**What strain along [110] under uniaxial stress gives SmS (rock salt) the wanted transverse strain**

Aim of these runs: find the strain along [110] under uniaxial stress at which the transverse strain of SmS (rock salt) comes to 0.39 % within 0.06 %. Method: PBEsol, program: VASP 6.6.1. My calculations are restricted to -2, -1, +1 and +2 %, so the answer has to come from those runs.

Starting point: +1 %, giving −0.26 %. The value so far is too low. Since a crystal that is stretched in one direction usually shrinks across it, I moved to −2 %, which gives 0.54 %.

A straight line through the last two runs reaches the target at about −1.4 %. The nearest available setting is −1 %, which gives 0.26 %. Between −2 % and −1 % there is no further setting to try. Their results bracket 0.39 %, but neither falls within the tolerance. I note −1 % as the closest, with 0.26 %, and a linear estimate of about −1.5 % for where 0.39 % would be reached.